### Finding the biaxial strain in the (0001) plane that gives Sb (R-3m) the wanted mean nearest-neighbour distance

Goal: find the biaxial strain in the (0001) plane that brings the mean nearest-neighbour distance of Sb (R-3m) to 2.937 Å, give or take 0.003 Å. Method: PBE+D3, code: CP2K 2026.2. The setup allows runs at -2.4, -1.2, 0, +1.2 and +2.4 % and at nothing in between.

A first calculation at 0 % yields 2.950 Å. Our last value was too high, and since stretching a crystal usually moves its atoms apart, we know where to look next. The run at -2.4 % gives 2.924 Å. A straight line through the last two runs reaches the target at about -1.2 %. The nearest setting we can use is -1.2 %, and it gives 2.936 Å. This is within the tolerance, and the search is complete after three runs.